Which of 13 elemental crystals has a product of resistivity and mean free path of 3.301 ×10⁻¹⁶ Ω m², within 0.200 ×10⁻¹⁶ Ω m²? Calculations with r2SCAN in the unnamed code answer this, one candidate at a time.

Earlier calculations provide the volume per atom for every candidate, as collected below.

```json
[
  {"candidate": "Au", "structure": "fcc", "volume per atom (Å³)": 17.5},
  {"candidate": "In", "structure": "I4/mmm", "volume per atom (Å³)": 26.3},
  {"candidate": "Rh", "structure": "fcc", "volume per atom (Å³)": 13.7},
  {"candidate": "Al", "structure": "bcc", "volume per atom (Å³)": 16.2},
  {"candidate": "In", "structure": "R-3m", "volume per atom (Å³)": 26.3},
  {"candidate": "Al", "structure": "hcp", "volume per atom (Å³)": 16.0},
  {"candidate": "Nb", "structure": "bcc", "volume per atom (Å³)": 18.0},
  {"candidate": "Al", "structure": "fcc", "volume per atom (Å³)": 15.9},
  {"candidate": "Ir", "structure": "P4_2/mnm", "volume per atom (Å³)": 14.4},
  {"candidate": "In", "structure": "Cmcm", "volume per atom (Å³)": 26.6},
  {"candidate": "Ir", "structure": "hcp", "volume per atom (Å³)": 14.3},
  {"candidate": "Nb", "structure": "fcc", "volume per atom (Å³)": 18.7},
  {"candidate": "Nb", "structure": "Fddd", "volume per atom (Å³)": 18.4}
]
```

Previous calculations on elemental crystals indicate that the product of resistivity and mean free path is mostly larger where the volume per atom is larger. This relation, limited to elemental crystals, is used to choose the next candidate. For the first candidate, Au, the product of resistivity and mean free path is found to be 8.520 ×10⁻¹⁶ Ω m². This is too high, so a crystal with a smaller volume per atom comes next: Rh, whose volume per atom is 13.7 Å³. It gives 3.218 ×10⁻¹⁶ Ω m². That agrees with 3.301 ×10⁻¹⁶ Ω m² within the tolerance, so this crystal is the one we were looking for.